This section looks for one among 9 films with (110) faces with an electron affinity of 5.139 eV, within 0.100 eV. Candidates are calculated one at a time with SCAN in VASP 6.6.1. These calculations start from structures relaxed with PBE. The table below lists the band gap of each candidate. These values come from earlier calculations.

| candidate | crystal structure | film | band gap (eV) |
|---|---|---|---|
| KAg3Se2(110) | C2/m | 4.2 Å | 2.43 |
| InAs(110) | zinc blende | 8.8 Å | 0.97 |
| KCl(110) | rock salt | 13.5 Å | 5.06 |
| HgTe(110) | zinc blende | 4.7 Å | 1.26 |
| GaAs(110) | zinc blende | 12.2 Å | 1.01 |
| PbS(110) | rock salt | 8.5 Å | 1.61 |
| RbNaICl(110) | P4mm | 12.9 Å | 4.47 |
| BP(110) | zinc blende | 6.4 Å | 0.92 |
| AlN(110) | zinc blende | 10.9 Å | 2.97 |

Earlier results for films with (110) faces show that those with a larger band gap mostly have a smaller electron affinity. This guides the choice.

1. The search begins with PbS(110), which gives 3.283 eV.
2. This is too low. So the next candidate should have a smaller band gap. It is BP(110), with a band gap of 0.92 eV. It gives 5.113 eV.

This is the crystal that was looked for. The search ends here.